For TiVO4 (I-4m2), runs with PBE in CP2K search for the pressure that brings the maximum atomic spin moment to 0.967 μB, within 0.008 μB. At settings other than 0, 4, 8, 12 and 16 GPa, no runs can be done.

First run: 0 GPa, giving 1.115 μB. With the first run at a limit of the range and its value too high, the remaining choices all lie on one side. The run at 8 GPa yields 1.071 μB.

That step went the right way but not far enough, so 12 GPa is next. It gives 1.027 μB. A straight line through the last two runs reaches the target at about 17.5 GPa. The nearest available setting, 16 GPa, gives 0.964 μB. This falls within the tolerance, so the search for 0.967 μB ends with four runs.